### Determination of the strain along [0001] under uniaxial stress that gives Ge2PbC3 (P3m1) a prescribed density

For Ge2PbC3 (P3m1), the strain along [0001] under uniaxial stress is sought at which the density equals 7.64 g/cm³, within 0.01 g/cm³. Calculations with PBEsol, carried out in GPAW, provide the answer. The available settings are restricted to -2.25, -1.5, -0.75 and 0 %, and no intermediate values can be computed.

A first calculation at 0 % yields 7.53 g/cm³. The value obtained so far is too low. Since stretching a crystal usually lowers its density, the next run is made at -1.5 %, which gives 7.61 g/cm³. On a linear estimate from the preceding two runs, the target should be met near -2.06 %. The next run is at -2.25 %, the nearest setting available, and gives 7.64 g/cm³. This result agrees with the target of 7.64 g/cm³ within the tolerance, and the search ends after three runs.

The following table gives all runs in the order in which they were made.

```
strain (%),density (g/cm³)
0,7.53
-1.5,7.61
-2.25,7.64
```